The question was at which pressure the lattice parameter a of ZrHfSe4 (P-4m2) would come to 4.5480 Å, with a tolerance of 0.0030 Å. Calculations with PET-OMAD-S in UPET were used to answer it. Only the settings 0, 1, 2 and 3 GPa were accessible to the calculations.

Starting at 0 GPa, the calculation returned 4.5709 Å.

So far the value had been too high. It is established that pressure usually shortens the lattice parameters, so 1 GPa was chosen for the next run, and it gave 4.5564 Å.

From the last two runs, a linear estimate placed the target near 1.6 GPa. We used the closest available setting, 2 GPa, and obtained 4.5420 Å.

The results for 1 GPa and 2 GPa lay on opposite sides of 4.5480 Å, and these two settings are next to each other in the list, so no further setting was left to try. Neither result was within the tolerance. The closest was 2 GPa, giving 4.5420 Å, and a straight-line estimate between them came to about 1.6 GPa.